We look for a Debye temperature of 266 K, within 20 K, among 14 crystals that contain oxygen. Each candidate gets its own r2SCAN calculation in the unnamed plane-wave code. The table lists the volume per atom of each candidate from earlier calculations.

| candidate | structure | volume per atom (Å³) |
|---|---|---|
| Ga2CdO4 | I-4 | 14.30 |
| AlInO3 | R32 | 10.54 |
| NbPO5 | P4/nmm | 12.14 |
| CaWO4 | I4_1/a | 12.99 |
| BaSnO3 | cubic perovskite | 14.10 |
| CeZr3O8 | Pm-3m | 11.56 |
| Ba2AgSbO6 | I4/m | 14.60 |
| Rb2KTa2NbO9 | P3m1 | 13.19 |
| SnSO | P2_13 | 15.67 |
| ZrTiPb2O6 | P4mm | 13.69 |
| Li2TaNbO6 | R-3 | 10.58 |
| GeO2 | P4_2/mnm | 9.31 |
| Sc2O3 | Pnma | 10.32 |
| Na3BiO4 | I-42m | 16.84 |

Among crystals that contain oxygen, those with a larger volume per atom mostly have a lower Debye temperature. We use this trend to choose the next candidate. The first candidate is Ga2CdO4. Its Debye temperature comes out at 316 K. This is too high. The next candidate should have a larger volume per atom. SnSO, at 15.67 Å³, gives 257 K. The result matches the target within the tolerance. The search ends with this crystal after two runs.